This section determines the biaxial strain in the (001) plane at which the density of TiRu (CsCl type) equals 8.768 g/cm³ to within 0.010 g/cm³, using PBEsol calculations in GPAW. Within the present scheme, calculations are possible exclusively at -0.5, 0, +0.5 and +1 %.

At 0 %, the first calculation yields 8.746 g/cm³.
The current value is too low. It is known that stretching a crystal usually lowers its density. The search therefore moves to −0.5 %, which yields 8.805 g/cm³.
The available settings do not include one that reaches 8.768 g/cm³ within the tolerance. The results for the neighbouring settings −0.5 % and 0 % lie on either side of it, with 0 % the closer at 8.746 g/cm³. Linear interpolation between these results gives about −0.19 %.